Using PET-OMat-S in UPET 0.3.1, we look for the pressure that brings the density of TiSi2 (Fddd) to 4.22 g/cm³, within 0.01 g/cm³. We're limited here, because the only settings available for a run are 0, 2.5, 5 and 7.5 GPa.

Our opening run at 0 GPa yields 4.07 g/cm³. What we have so far is too low. Physics helps here: pressure raises the density. Following that, the next setting is 5 GPa, and it gives 4.22 g/cm³. That is within the tolerance of the target, so the search stops here.